The task is to find the pressure giving BaCaCu2O4 (Amm2) a volume per atom of 14.1 Å³, to within 0.1 Å³. Runs are done with PET-OMAD-S in UPET 0.3.1. The available settings are limited to 0, 2, 4 and 8 GPa.

The first run, at 4 GPa, gives 13.8 Å³.

So far the result is too low, and pressure lowers the volume per atom. The search therefore moves to 2 GPa, giving 14.1 Å³.

The target, 14.1 Å³, is met within tolerance. Search complete.